We search 11 crystals of space group P3m1 that contain nitrogen for a bulk modulus of 113.8 GPa, within 3.0 GPa. Candidates are calculated one by one with PBE in VASP 6.6.1.

The formation energy of every candidate is known from earlier calculations. The table lists them.

| candidate | formation energy (eV/atom) |
|---|---|
| Sc2AlInN4 | −1.0886 |
| YInN2 | −0.7073 |
| ScInN2 | −0.7754 |
| InBAsN | −0.0259 |
| Ga3InN4 | −0.2691 |
| HgSiAsN | 0.2238 |
| YGaN2 | −0.8250 |
| YAlN2 | −1.2461 |
| HgSiSbN | 0.3735 |
| Ga3AsPN | −0.1555 |
| Al3AsN2 | −0.7108 |

A guide for crystals of space group P3m1 that contain nitrogen: when the formation energy is higher, the bulk modulus is mostly lower. Earlier results show this.

Starting with HgSiAsN, we obtain 74.9 GPa. That is too low. So we take a crystal with a lower formation energy: YInN2, at −0.7073 eV/atom. It gives 109.8 GPa. With a straight line through the last two results, we expect the target near a formation energy of −0.8140 eV/atom. We take YGaN2 (−0.8250 eV/atom) and get 118.5 GPa. A straight line through the last two results puts the target at a formation energy of about −0.7614 eV/atom. The closest remaining candidate is ScInN2, at −0.7754 eV/atom. It gives 129.5 GPa. With ScInN2, the value moved away from the target. So the formation energy does not settle the result by itself. We keep searching. We need to come down, so we choose Al3AsN2, whose formation energy is higher, at −0.7108 eV/atom. This gives 113.9 GPa. This crystal fits. No further candidate is needed.